Calculations with PBEsol in VASP 6.6.1 show at which biaxial strain in its plane the mean nearest-neighbour distance of VWTe2S2 (single layer) comes to 2.480 Å, within 0.002 Å. The calculations can be done at -1.5, 0, +1.5 and +3 % only.

The search begins at 0 %, with a result of 2.458 Å. The value so far is too low. It is known that stretching a crystal usually moves its atoms apart. The next run therefore used +1.5 % and gave 2.469 Å. Drawing a straight line through the last two results gives about +3.0 %. The run at +3 %, the nearest setting, yields 2.481 Å. This is close enough to the target of 2.480 Å. The search stops here.

All runs described above are listed here in order.

| strain (%) | mean nearest-neighbour distance (Å) |
|---|---|
| 0 | 2.458 |
| 1.5 | 2.469 |
| 3 | 2.481 |